### How I picked one of the crystals of three elements for its effective electron mass

I searched 12 crystals of three elements for an effective electron mass of 1.318 mₑ, with a tolerance of 0.040 mₑ, calculating one candidate at a time with LDA in Quantum ESPRESSO 7.5.

I collected the minimum direct gap of the candidates from earlier calculations in this table:

| candidate | structure | minimum direct gap (eV) |
|---|---|---|
| LiMgAs | half-Heusler | 1.8 |
| Na2PdC2 | P-3m1 | 0.8 |
| TiGeO4 | P6_3mc | 4.5 |
| Mo2TeSe3 | P3m1 | 1.1 |
| Cd2HgCl6 | Immm | 1.6 |
| LiBiF4 | R-3m | 4.2 |
| SiPbF6 | R-3 | 5.7 |
| HfGe5N8 | R-3m | 1.1 |
| GeSn5N8 | Pm | 0.4 |
| KHF2 | I4/mcm | 7.3 |
| Ca2PBr | R-3m | 1.5 |
| RbLiO | P6_3/mmc | 2.6 |

I chose the next candidate using a trend from earlier results: for crystals of three elements, a larger minimum direct gap mostly means a larger effective electron mass.

First I calculated Ca2PBr and got 0.408 mₑ.

The value is too low, so LiBiF4 is tried next for its larger minimum direct gap of 4.2 eV. It gives 1.310 mₑ.

This crystal is the one I was searching for.